A search over the biaxial strain in the (001) plane for a wanted volume per atom of Ba2HfTiO6 (P4/mmm)

For Ba2HfTiO6 (P4/mmm), the biaxial strain in the (001) plane is to be found at which the volume per atom comes to 13.74 Å³ ± 0.03 Å³. Each setting is calculated with PBEsol in VASP. The possible settings for a run are limited to 0, +1, +2 and +3 %, so the answer has to be found among these values.

We begin at 0 %, which yields 13.53 Å³. So far the result is too low. It is known that stretching a crystal usually gives it more volume. The search therefore continues with +1 %, and the calculation returns 13.73 Å³. The deviation from the target is now within the tolerance. The search therefore ends after two runs.